Finding the strain along [001] under uniaxial stress that gives CdBiClO2 (P2_1/m) a chosen uniaxial stress

The goal here is to find the strain along [001] under uniaxial stress at which CdBiClO2 (P2_1/m) has a uniaxial stress of 0.7 GPa, within 0.1 GPa. We answer this with MACE-MPA-0+D3(BJ), using MACE 0.3.16. Keep in mind that the settings are fixed in advance. Only -1, -0.5, +0.5 and +1 % can be used.

The search begins with a run at −1 %, which gives −0.8 GPa. We know that more stretching needs more tensile stress. With the current value too low, this points to +0.5 % as the next setting, which gives 0.4 GPa. A straight line through the last two runs reaches the target at about +0.87 %. The nearest available setting is +1 %, which gives 0.7 GPa. This is within the tolerance, so the search ends after three runs.

For reference, the following table collects every run from this section in the order they were made.

| strain (%) | uniaxial stress (GPa) |
|---|---|
| −1 | −0.8 |
| 0.5 | 0.4 |
| 1 | 0.7 |